## Screening of crystals of three elements for a target mean nearest-neighbour distance

The task was to find which of 12 crystals of three elements has a mean nearest-neighbour distance of 2.995 Å, within 0.030 Å. The mean nearest-neighbour distance was calculated for one candidate at a time with MACE-MPA-0+D3(BJ) in MACE 0.3.16. For all candidates, the mean atomic mass was available beforehand, as listed below.

| candidate | structure | mean atomic mass (u) |
|---|---|---|
| HfGeO4 | Cmmm | 53 |
| CdSn5O6 | Cm | 67 |
| Ga4TeSe3 | Cm | 80 |
| ZrSn3S8 | C2/m | 59 |
| YScO3 | R3c | 36 |
| Mg5ZnO6 | Cmmm | 24 |
| ZrSeS | C2/m | 67 |
| LaYS3 | P3m1 | 65 |
| Cs2PtI6 | Fm-3m | 136 |
| MgSiO3 | Cmcm | 20 |
| SrGeO3 | R32 | 42 |
| MgCdS2 | P3m1 | 50 |

Among crystals of three elements, earlier data showed mean atomic mass and mean nearest-neighbour distance mostly rising together: a higher mean atomic mass usually meant a larger mean nearest-neighbour distance. Candidates were picked accordingly.

A first calculation for LaYS3 returned 2.776 Å.

With the result too low, the search moved to a higher mean atomic mass: Ga4TeSe3 (80 u), which gave 2.470 Å.

The rule of thumb failed for Ga4TeSe3, whose result moved further from the target. The mean atomic mass was clearly not the only influence, and the search proceeded. Since the value fell short of the target, Cs2PtI6 was chosen for its higher mean atomic mass of 136 u. The result was 3.005 Å.

The requirement was met, and no further crystals were examined.